At which biaxial strain in the (110) plane does the volume per atom of ScN (rock salt) come to 11.01 Å³, within 0.02 Å³? We answer this with calculations using PBEsol in the unnamed code. The settings available for the runs were -0.75, 0, +0.75 and +1.5 %, and no others.

The search begins at 0 %, with a result of 11.13 Å³.

The value so far is too high. Since stretching a crystal usually gives it more volume, the next setting should lie on the side that corrects this, so we try -0.75 %, which gives 11.01 Å³. With this result inside the tolerance, we can stop the search.